We look for the pressure that brings the band gap of YTaO4 (P-4m2) to 2.291 eV within 0.004 eV, calculating with PBEsol in VASP. The possible settings for a run are limited to 0, 2.5, 5, 7.5 and 10 GPa, so the answer has to be found among these values.

The first run, at 5 GPa, gives 2.284 eV.

The value lies below the target, and a single point does not tell the direction, so we try 7.5 GPa next and obtain 2.260 eV.

The value moved away from the target. We therefore go to the other side, to 2.5 GPa, and obtain 2.303 eV.

The target of 2.291 eV lies between the results for 2.5 GPa and 5 GPa, which are neighbouring settings, but neither result is within the tolerance. The closest is 5 GPa, with 2.284 eV. A straight line between the two results reaches the target at about 4.1 GPa.